It is asked at which biaxial strain in the (001) plane the mean nearest-neighbour distance of Cs2CuF6 (Fm-3m) reaches 2.0988 Å, within 0.0020 Å. The question is answered by calculations with PBEsol in VASP. The settings open to calculation are restricted to -4.5, -3, -1.5 and 0 %.

The search is begun at 0 %, where 2.1311 Å is obtained. The value obtained so far is too high. Since stretching a crystal usually moves its atoms apart, the next run is made at -1.5 %, which gives 2.1188 Å.

A straight line through the last two runs reaches the target at about -3.9 %. The nearest available setting is -4.5 %, which gives 2.0986 Å. This value lies within the tolerance of the target, so the search is concluded after three runs.

The following table records all of the runs described above, in chronological order.

| strain (%) | mean nearest-neighbour distance (Å) |
|---|---|
| 0 | 2.1311 |
| -1.5 | 2.1188 |
| -4.5 | 2.0986 |